# Tuning the Fermi velocity of ZrCrCN (R3m) by biaxial strain in the (0001) plane

This study addressed the biaxial strain in the (0001) plane required for a Fermi velocity of 2.73 ×10⁵ m/s in ZrCrCN (R3m), within 0.01 ×10⁵ m/s. The Fermi velocity was calculated with LDA using SIESTA 5.4.2. Prior to these calculations, the structures were relaxed with PBEsol. Only the settings -1.5, -1, -0.5 and 0 % were available for the calculations.

We started at 0 % and obtained 2.80 ×10⁵ m/s. An extreme setting was used first, and its result was too high. This left settings on one side only. Of these, −0.5 % was calculated next, with a result of 2.73 ×10⁵ m/s. This value fell within the tolerance, so the search was concluded after two runs.